**Search over strain along [001] under uniaxial stress for a target transverse strain of WO3 (ReO3 type)**

Runs with PBEsol in Quantum ESPRESSO were carried out on WO3 (ReO3 type) to find the strain along [001] under uniaxial stress that gives a transverse strain of -0.13 %, within 0.01 %. Only the settings -2, -1, +1 and +2 % are available for the runs.

A first run was made at +1 %, giving -0.07 %.

Because a crystal that is stretched in one direction usually shrinks across it, a value that is too high indicates on which side the next setting should lie. The run is therefore made with +2 %. It gives -0.13 %.

The tolerance is met, so the search is ended here.